# Finding the strain along [001] under uniaxial stress that gives SrSi2 (I4_1/amd) a chosen volume per atom

The question is which strain along [001] under uniaxial stress brings the volume per atom of SrSi2 (I4_1/amd) to 23.12 Å³, within 0.02 Å³. Calculations with PBE in CP2K answer it. The available settings are -2.4, -1.2, 0, +1.2 and +2.4 %. No others can be run.

First setting: 0 %. Result: 22.86 Å³.

The value so far is too low. It is known that stretching a crystal usually gives it more volume. This points to +1.2 %. The run there gave 22.98 Å³.

A straight line through the last two results points to roughly +2.6 %. The next run uses +2.4 %, the nearest setting. It yields 23.11 Å³.

The value falls inside the tolerance. The search took three runs in all.